The aim was to find the share of Co replaced by Ru at which the lattice parameter a of Co3Ni2Si10 (Immm) reached 3.832 Å, within 0.002 Å. This was done with PBE calculations in VASP 6.6.1. Runs were possible at 0, 33.3, 66.7 and 100 % and at no intermediate or further settings.

At 0 %, the first run gave 3.797 Å. At the outermost setting the value was too low. This left the settings on one side only, and of these 33.3 % was taken next. It gave 3.811 Å.

The change had been in the right direction but too small, so 66.7 % was tried next and gave 3.828 Å. Since the last step had not gone far enough, the search continued in the same direction to 100 %, which gave 3.837 Å. For 66.7 % and 100 %, two neighbouring settings, the results enclosed the target of 3.832 Å without either coming within the tolerance. I therefore recorded 66.7 % as the closest, with 3.828 Å. Along a straight line between the two results, the target was reached at about 81 %.